## Search over biaxial strain in the (001) plane for a wanted maximum zone-centre phonon frequency without LO shift of MgO2 (Pa-3)

This workflow looks for the biaxial strain in the (001) plane that brings the maximum zone-centre phonon frequency without LO shift of MgO2 (Pa-3) to 867.10 cm⁻¹, allowing a deviation of 2.00 cm⁻¹, and answers the question with GAM calculations in VASP. Calculations are limited to a fixed set of settings, namely -4.5, -3, -1.5 and 0 %.

Starting at 0 %, the workflow obtains 855.27 cm⁻¹.

With the starting setting at the edge of what is available and its result below the target, the search can only proceed in one direction. It moves to -3 %, where the calculation returns 879.93 cm⁻¹.

Following a straight line through the previous two runs, the target should lie near -1.4 %. The nearest setting that can be used is -1.5 %, and it yields 867.89 cm⁻¹.

This result lies within the tolerance around the target of 867.10 cm⁻¹, so the search stops here after three runs.

Taken together, the runs described in this section are summarised below in the order in which they were made.

```
strain (%)  max. phonon at Γ, no LO shift (cm⁻¹)
0                                         855.27
-3                                        879.93
-1.5                                      867.89
```